**On the thickness of a film with (11-20) faces required for a chosen mean nearest-neighbour distance in Mg4Te3Se (P3m1)**

For Mg4Te3Se (P3m1), we seek the thickness of a film with (11-20) faces that yields a mean nearest-neighbour distance of 2.6776 Å to within 0.0008 Å, by means of PBE calculations in the unnamed code. The search is restricted to the discrete settings 4.5, 6.8, 9 and 11.3 Å.

The search begins at 11.3 Å, where the value is 2.6889 Å. With the extreme setting yielding an excessive value in the first run, the remaining candidates all lie on a single side. The subsequent calculation at 6.8 Å returns 2.6773 Å. Agreement with 2.6776 Å is thus achieved within the tolerance, concluding the search after two runs.